Among 10 films that contain platinum, we search for one with a maximum atomic spin moment of 2.731 μB, within 0.090 μB. Candidates are calculated one at a time with WC in FLEUR MaX-R8.1. Structural relaxation preceded these calculations and was done with PBEsol.

The table lists the density of states near the Fermi level of the candidates, taken from earlier calculations.

| candidate | crystal structure | film | DOS within 0.2 eV of the Fermi level (states/eV per atom) |
|---|---|---|---|
| Co3PdPt2(110) | – | 11 Å, Pd at the surface | 1.28 |
| Ni2Pt(110) | – | 7 Å, Pt at the surface | 1.77 |
| Zr3TiZnPt(100) | – | 11 Å, Ti at the surface | 1.28 |
| Ni5Pd3Pt2(110) | – | 9 Å, Pt at the surface | 1.63 |
| FeNiPt2(110) | – | 8 Å, Ni at the surface | 0.86 |
| FeCoPt2(110) | – | 8 Å, Co at the surface | 1.08 |
| CoPt(110) | – | 11 Å, Pt at the surface | 1.26 |
| Fe3Pt(111) | Cu3Au type | 8.5 Å | 1.24 |
| Fe2NiPt(110) | Pmmm | 6.4 Å | 0.85 |
| VPtSi(110) | – | 8 Å, Si at the surface | 0.85 |

The choice is guided by earlier results for films that contain platinum: where the density of states near the Fermi level is higher, the maximum atomic spin moment is mostly smaller.

The maximum atomic spin moment of FeCoPt2(110), the first candidate, comes out as 2.951 μB. The value is above the target. A candidate with a higher density of states near the Fermi level, Fe3Pt(111) at 1.24 states/eV per atom, gives 2.786 μB. This crystal satisfies the target within tolerance and is the one sought.